Finding a target mean nearest-neighbour distance among crystals that contain phosphorus

Among 13 crystals that contain phosphorus, I searched for one with a mean nearest-neighbour distance within 0.020 Å of 2.589 Å, calculating the candidates one at a time with PBEsol in the unnamed plane-wave code. For all candidates, the mean atomic mass was known beforehand. It is listed here.

```
candidate           mean atomic mass (u)
Al2In4PN5 (P3m1)                      51
Na4HgP2 (R-3m)                        51
Al2InAsP2 (P3m1)                      51
AlGa3InBP6 (P1)                       46
In4As3P (Pm)                          89
Mn2CoNiP2 (P2_1/m)                    48
HfTiPC (P4/mmm)                       67
Sr3BPO3 (P6_3/mmc)                    44
Al2In4As5P (P3m1)                     77
LaCuPO (P4/nmm)                       62
GaBP2 (Pmc2_1)                        36
Al3Ga2InAs5P (Cm)                     62
LiPTeO6 (Imma)                        29
```

Among crystals that contain phosphorus, earlier results show that those with a higher mean atomic mass mostly have a larger mean nearest-neighbour distance. I used this to guide the choice.

1. I started with Mn2CoNiP2, which gives 2.219 Å.
2. Too low, so I looked for a higher mean atomic mass and took Al2In4As5P (77 u). The result is 2.519 Å.
3. The linear estimate from the last two results is a mean atomic mass of about 84 u. Among the remaining crystals, In4As3P with 89 u is nearest, and its result is 2.593 Å.

This crystal is the one I was looking for.